The search covers 15 crystals of two elements, of which one with a maximum zone-centre phonon frequency without LO shift of 468.2 cm⁻¹, to within 20.0 cm⁻¹, is required. Each candidate is calculated individually with PBE in GPAW.

The volume per atom of each candidate is known from earlier calculations and is listed below.

| candidate | structure | volume per atom (Å³) |
|---|---|---|
| IrSi | CsCl type | 13.6 |
| ZrTe | WC type | 24.1 |
| MgAg | CsCl type | 18.5 |
| CuAu3 | Cu3Au type | 16.8 |
| MnCu3 | Cu3Au type | 12.8 |
| AlSb | zinc blende | 30.1 |
| Ge3Sn | Cmcm | 26.9 |
| TaMo | Cmmm | 16.9 |
| HfB2 | P6/mmm | 10.0 |
| HfO2 | P4_2/mnm | 12.9 |
| RuO2 | rutile | 10.6 |
| TiN | rock salt | 9.6 |
| Ag2Se | antifluorite | 22.3 |
| OsSi | P2_13 | 13.7 |
| RhIr | P4/mmm | 14.3 |

In earlier results for crystals of two elements, the volume per atom and the maximum zone-centre phonon frequency without LO shift mostly move in opposite directions, those with a larger volume per atom having a lower maximum zone-centre phonon frequency without LO shift. This serves as a guide to the choice.

The first calculation, for TaMo, gives a maximum zone-centre phonon frequency without LO shift of 214.9 cm⁻¹.

The result lies below the target. A candidate with a smaller volume per atom is therefore selected, namely HfB2, at 10.0 Å³, and its calculation yields 800.8 cm⁻¹.

Drawing a straight line through the two most recent results, the target corresponds to a volume per atom of approximately 13.9 Å³. The closest remaining candidate is OsSi, at 13.7 Å³, which gives 468.6 cm⁻¹.

This crystal thus satisfies the criterion, and the search ends here.